We look for the share of Si replaced by Ge that brings the maximum zone-centre vibration frequency of ZrPtSi2 (Pmma) to 313 cm⁻¹, within 6 cm⁻¹, using MACE-MPA-0 calculations in MACE 0.3.16. Only the settings 25, 50, 75 and 100 % are available for calculation.

A first calculation at 25 % yields 329 cm⁻¹. The search starts at an extreme setting, and the value there is too high. That leaves only one direction to go. Setting 50 % comes next and yields 315 cm⁻¹. The value falls inside the tolerance around the target, which ends the search after two runs.